This section describes a search for the strain along [010] under uniaxial stress that brings the volume per atom of Si3Ge5 (Cm) to 22.195 Å³, within 0.020 Å³. All runs use PBE in GPAW 26.7.0. Calculations are available only at the following settings: -3, -2, -1 and 0 %.

At 0 %, the starting point, the calculation returns 22.494 Å³.

At this stage the result is too high. It is known that stretching a crystal usually gives it more volume. The search therefore moves to −1 %, where the calculated value is 22.337 Å³.

On a linear estimate from the last two runs, the target lies near −1.9 %. The closest setting available is −2 %, and the result there is 22.193 Å³.

This value agrees with the target of 22.195 Å³ within the tolerance, so no further run is required.